A search of crystals with the rock-salt structure that contain molybdenum by density

Among 11 crystals with the rock-salt structure that contain molybdenum, I searched for one with a density of 7.19 g/cm³, within 0.20 g/cm³. The calculations used PBE in VASP, one candidate per run.

Each candidate's mean atomic mass is already available. I list them below.

| candidate | mean atomic mass (u) |
|---|---|
| MoGe | 84.3 |
| NdMo | 120.1 |
| MoP | 63.5 |
| FeMo | 75.9 |
| MoSb | 108.9 |
| MoF | 57.5 |
| TlMo | 150.2 |
| CuMo | 79.7 |
| MoBi | 152.5 |
| GaMo | 82.8 |
| TbMo | 127.4 |

Earlier results for crystals with the rock-salt structure that contain molybdenum show that those with a higher mean atomic mass mostly have a higher density. I used that to choose among the candidates.

MoBi came first. Its density is 10.99 g/cm³.

The result is above the target. I moved to a crystal with a lower mean atomic mass, MoP with 63.5 u. It comes out at 6.94 g/cm³.

From the last two runs, a linear estimate gives a mean atomic mass of roughly 69.0 u. FeMo has 75.9 u, the nearest of those left. The result is 8.88 g/cm³.

I stopped the search after three runs without a match. We were aiming for 7.19 g/cm³. The results and the search rule put the wanted mean atomic mass between 63.5 u and 75.9 u. No candidate left untried has a mean atomic mass in that window. The closest was MoP, with 6.94 g/cm³.